Here's a search through 11 crystals of three elements for a maximum zone-centre phonon frequency without LO shift of 425 cm⁻¹ (tolerance 20 cm⁻¹). Each maximum zone-centre phonon frequency without LO shift is a PET-OMAD-S calculation in UPET, done one candidate at a time. The table below lists the bulk modulus of each candidate, as known from earlier calculations.

```
candidate             bulk modulus (GPa)
CaRu2As2 (I4/mmm)                  103.3
Hf2NbC3 (I4/mmm)                   247.2
Al5Sb4P (R3m)                       54.9
TaNb2C3 (P-3m1)                    281.5
TaBeSi (P6_3/mmc)                  170.4
TiTa2Ru3 (P4/mmm)                  240.0
HfV3Si4 (Pmm2)                     155.8
YPtSb (half-Heusler)               104.6
Si5SnC2 (Cm)                       111.7
K5Br2Cl3 (R-3m)                     17.7
In2TeC (R-3m)                       80.2
```

Looking at earlier results for crystals of three elements, those with a higher bulk modulus tend to have a higher maximum zone-centre phonon frequency without LO shift. I used that to pick candidates. TaBeSi comes first, at 735 cm⁻¹. That's too high, so next is a crystal with a lower bulk modulus: Al5Sb4P, at 54.9 GPa. It gives 412 cm⁻¹. This one meets the target of 425 cm⁻¹, so the search ends here after two runs.